The task is to find, among 11 crystals that contain aluminium, one with a minimum direct gap of 1.5 eV to within 0.1 eV. Candidates are calculated one by one with r2SCAN in VASP. Earlier calculations give the volume per atom of every candidate, as set out in the following table.

| candidate | structure | volume per atom (Å³) |
|---|---|---|
| Y3ScAl2N6 | Pmmm | 12.42 |
| ScAlGa2N4 | Cmmm | 9.65 |
| Al2GaIn2Sb5 | Cm | 31.52 |
| SrAlSiH | P3m1 | 19.13 |
| Al5SbAs5P | Cm | 23.59 |
| AlIn5N6 | P3m1 | 14.76 |
| Al2Ga2InAs5 | R3m | 23.91 |
| Al5GaP6 | Cm | 20.45 |
| ScAl2InN4 | I-4m2 | 10.30 |
| AlGa2N3 | R3 | 11.08 |
| Al3InN4 | P3m1 | 11.62 |

The choice is guided by earlier results for crystals that contain aluminium, in which a larger volume per atom is mostly accompanied by a smaller minimum direct gap.

The first calculation, for AlGa2N3, yields 3.1 eV.

With the result above the target, Al2Ga2InAs5 follows, having a volume per atom of 23.91 Å³, which is larger. Its result is 0.7 eV.

Linear estimation from the last two results points to a volume per atom near 19.63 Å³. SrAlSiH, whose volume per atom is 19.13 Å³, is the closest left, and it gives 1.5 eV.

As the value meets the target of 1.5 eV within the tolerance, the search ends with this crystal.